Let me now determine at which biaxial strain in the (001) plane the density of ZnHgTeSe (Pmm2) equals 6.51 g/cm³ to within 0.01 g/cm³. I calculate it with PBE, running GPAW. Keep in mind that the only settings I am able to compute are 0, +1.5, +3 and +4.5 %.

To start, I take +3 % and get 6.45 g/cm³. So far the result is too low, and I know that stretching a crystal usually lowers its density. That points me to +1.5 %. It gives 6.51 g/cm³. This is near enough to 6.51 g/cm³, and the search is finished.